This entry follows a search among 10 crystals of space group Pm that contain selenium for a minimum direct gap of 1.5 eV, to within 0.1 eV. Each candidate was calculated in turn with PBE in VASP. The mean atomic mass of every candidate is already known and is listed below.

```
candidate    mean atomic mass (u)
ZnCdSeS                        72
MgZn3SeS3                      49
Cd2SeSO8                       39
Zn8SeS7                        52
Mg2ZnCdSe4                     68
Mg4Te2SeS                      58
Hg3PbTe2Se2                   153
Zn3PbTe2Se2                   102
Ga2Tl2SeS3                     90
Cd3PbTe2Se2                   120
```

Within crystals of space group Pm that contain selenium, the mean atomic mass and the minimum direct gap have mostly moved in opposite directions in earlier results: a higher mean atomic mass, a smaller minimum direct gap. That helps decide where to look.

The search begins with MgZn3SeS3, which gives 1.9 eV.

Since the value is too high, the next candidate should have a higher mean atomic mass. That is ZnCdSeS, at 72 u, and it yields 0.8 eV.

A straight-line estimate through the last two results lands at a mean atomic mass of about 57 u. Since Mg4Te2SeS, at 58 u, is closest among the rest, it was run next and gave 1.5 eV.

That settles it. This crystal is the one looked for, after three runs in total.